Among 12 crystals of three elements, we looked for a crystal with a minimum direct gap of 0.96 eV, within 0.20 eV. Each candidate was calculated separately with PBEsol in GPAW. The calculations started from crystal structures that had been relaxed with PBE.

The mean atomic mass of each candidate was already known and is listed below.

```
candidate	mean atomic mass (u)
GaPO4 (P3_121)	27.45
ZrHfO4 (I-4m2)	55.62
ScAlO3 (I4/mcm)	23.99
LiMgP (Pnma)	20.74
Ru4Si3Ge (R3)	70.15
Sc3GaN4 (Cmmm)	32.58
YBiO4 (I4_1/amd)	60.31
MgHgSe2 (R3m)	95.71
PbSb2O6 (R-3m)	60.75
Ti2N2O (Cmc2_1)	27.95
ZnCdTe2 (P-4m2)	108.25
NaBiF4 (R-3m)	51.33
```

Earlier results for crystals of three elements showed that those with a higher mean atomic mass mostly had a smaller minimum direct gap, and this guided the choice of candidates. The first candidate was Ru4Si3Ge, whose minimum direct gap came out at 0.28 eV. Because the last result was too low, YBiO4, with a lower mean atomic mass of 60.31 u, was calculated next and gave 0.82 eV. This was the crystal in question, found after two runs.